The problem is to find the strain along [001] under uniaxial stress at which the effective hole mass of RbBr (rock salt) reaches 1.35 mₑ, within 0.01 mₑ. Calculations with PBE+D3(BJ) in Quantum ESPRESSO 7.5 are used to answer it. The search is restricted to the settings at which runs can be performed, namely -3, -2, -1 and 0 %.

We begin at 0 %, which yields 1.39 mₑ. The first run was made at the extreme setting, and the value obtained is too high. Only settings on one side remain, so -1 % is taken next. It gives 1.38 mₑ. The last step went in the right direction but not far enough, so we go further, to -2 %. This gives 1.35 mₑ. The result is within the tolerance, so the target of 1.35 mₑ is met and no further runs are needed.